# A formation energy to order: choosing from crystals of space group P3m1 that contain selenium

Using PET-MAD-S 1.6 in UPET 0.3.1, I searched 13 crystals of space group P3m1 that contain selenium for a formation energy of -0.8598 eV/atom, within 0.0300 eV/atom, one calculation at a time.

For every candidate, the mean atomic mass is already known:

| candidate | mean atomic mass (u) |
|---|---|
| Hg2SeS | 128 |
| HgPbSe2 | 141 |
| Zn4SeS3 | 55 |
| InCuSeS | 72 |
| Mg2Cd2TeSe3 | 80 |
| Cd3Te2Se | 112 |
| MgZn4Cd3Se8 | 78 |
| Cu6SeS5 | 52 |
| Zn6TeSe3S2 | 68 |
| Hg2TeSe | 152 |
| Zn3Te2Se | 88 |
| Mg3Zn3SeS5 | 42 |
| CdPb2SeS2 | 112 |

In earlier results for crystals of space group P3m1 that contain selenium, a higher mean atomic mass is mostly paired with a higher formation energy. I used that pattern to decide which candidate to try. I began with HgPbSe2 and got -0.3435 eV/atom. That is too high, so next comes a crystal with a lower mean atomic mass: Zn3Te2Se, with 88 u. It gives -0.6640 eV/atom. Fitting a straight line to the last two results suggests a mean atomic mass of about 56 u. The nearest remaining candidate, Zn4SeS3 with 55 u, gives -0.9754 eV/atom. A straight line through the last two results puts the target at a mean atomic mass of about 67 u. Of the remaining candidates, Zn6TeSe3S2 comes nearest (68 u), and it gives -0.8379 eV/atom. This is the crystal I was looking for, and the search ends after four runs.